# Which biaxial strain in the (0001) plane gives GeTe (R3m) the wanted mean nearest-neighbour distance

For GeTe (R3m), the biaxial strain in the (0001) plane is varied until the mean nearest-neighbour distance comes within 0.01 Å of 2.90 Å. All runs use WC in SIESTA. The settings that can be computed are -1.5, 0, +1.5 and +3 %.

The first calculation is done at -1.5 %. It gives 2.84 Å. The last result was too low. The choice of the next setting follows from the fact that stretching a crystal usually moves its atoms apart. That setting is 0 %. It yields 2.86 Å. The last two points, joined by a straight line, meet the target at about +3.0 %. The closest setting on offer is +3 %. There the value is 2.90 Å. This lies close enough to the target of 2.90 Å. The search stops after three runs.